## Finding the biaxial strain in the (001) plane that gives TiSiO4 (C2) a set volume per atom

Using rigid-ion Morse in LAMMPS 22 Jul 2025, we searched for the biaxial strain in the (001) plane giving a volume per atom of 20.264 Å³ for TiSiO4 (C2), to within 0.020 Å³. Only the settings 0, +0.5, +1 and +1.5 % were accessible to the calculations.

A first run at 0 % gave 20.011 Å³.

The value was too low. Since stretching a crystal usually gives it more volume, the next run used +0.5 %, which gave 20.131 Å³.

A straight line through the last two runs reached the target at about +1.05 %. The nearest available setting was +1 %, which gave 20.253 Å³.

The run at +1 % gave 20.253 Å³, which met the target of 20.264 Å³, after three runs.